## Which of the films that contain lead has the wanted density of states near the Fermi level

Calculations with r2SCAN in the unnamed code, one candidate at a time, should find which of 9 films that contain lead has a density of states near the Fermi level of 0.113 states/eV per atom within 0.020 states/eV per atom. We know the mean nearest-neighbour distance of each candidate from earlier calculations, and the table shows these values.

```
candidate         crystal structure                     film  mean nearest-neighbour distance (Å)
Hf2Ge3Pb(100)                     –   8 Å, Pb at the surface                                2.742
PbBi(110)                    P4/mmm                    5.0 Å                                3.205
Ge4Sn3Pb(100)                     –  11 Å, Pb at the surface                                2.705
RhPb(10-10)                  P6/mmm                   16.4 Å                                2.748
Si3Sn2Pb3(11-20)               P3m1                    6.6 Å                                2.667
Pb5Se2O8(010)                     –  15 Å, Se at the surface                                2.192
Th2In3Pb3(111)                    –  11 Å, In at the surface                                3.295
Hf5Sn6Pb4(0001)                   –  13 Å, Pb at the surface                                2.945
ThPb3(111)                        –  11 Å, Pb at the surface                                3.283
```

To choose among the candidates, the search uses what earlier results show for films that contain lead, namely that a larger mean nearest-neighbour distance mostly comes with a higher density of states near the Fermi level.

The search starts with Th2In3Pb3(111), whose density of states near the Fermi level comes out as 0.731 states/eV per atom.

The result lies above the target. We therefore turn to Pb5Se2O8(010), whose mean nearest-neighbour distance of 2.192 Å is smaller, and obtain 0.116 states/eV per atom.

That matches the target of 0.113 states/eV per atom, and the search stops after two runs.